### Selecting from crystals of space group Cm by estimated Vickers hardness

We search among 14 crystals of space group Cm for one with an estimated Vickers hardness of 4.32 GPa within 0.06 GPa, computing one candidate after the other with MACE-MPA-0 in MACE. For each candidate, the table gives the bulk modulus known from earlier calculations.

```
candidate      bulk modulus (GPa)
Si4Ge3Sn2C                   67.6
Al2Ga4Sb2AsP3                69.9
Al4In2As5P                   70.6
Al6Sb5As                     54.8
Ga2In4As5P                   57.1
Al3GaInAs3P2                 78.4
Si2Ge3Sn                     63.2
Al4As2PN                     89.2
Al3In2SbAs4                  58.8
Ga4SbAsP2                    63.0
AlGa2BAs4                    72.7
GaIn2As2P                    60.3
AlGaIn2AsP3                  75.0
GaIn4Sb4P                    44.8
```

For crystals of space group Cm, earlier results link a higher bulk modulus mostly to a higher estimated Vickers hardness. We pick candidates with this in mind. The search begins with Al2Ga4Sb2AsP3 and obtains 5.35 GPa. Too high, so we turn to a lower bulk modulus and pick Al6Sb5As (54.8 GPa). The result is 3.89 GPa. A linear estimate from the last two results suggests a bulk modulus of roughly 59.2 GPa. The closest remaining candidate is Al3In2SbAs4 (58.8 GPa), which yields 3.79 GPa. Al3In2SbAs4 goes against the rule of thumb and moves away from the target. The bulk modulus alone does not decide, and we go on. We need a higher bulk modulus and take Si4Ge3Sn2C, with 67.6 GPa. It returns 4.33 GPa. This meets the target 4.32 GPa, so this crystal is the one we look for. The search ends after four runs.